Which share of Si replaced by Ge gives NiSi2 (fluorite) the wanted mean nearest-neighbour distance

Search over the share of Si replaced by Ge for NiSi2 (fluorite), target mean nearest-neighbour distance 2.336 Å, tolerance 0.005 Å. Method LDA, program Quantum ESPRESSO. Available settings for the runs: 0, 37.5, 50, 75 and 100 %. No other values can be run.

The first calculation, at 37.5 %, yields 2.346 Å. Above target. To find the direction, a second run at 75 %: 2.405 Å.

Direction reversed: run at 0 %, giving 2.319 Å. Between 0 % and 37.5 % there is no further setting, and the target 2.336 Å lies between their results without either being within tolerance. Nearest result: 2.346 Å, from 37.5 %. Estimated crossing by straight line: about 24 %.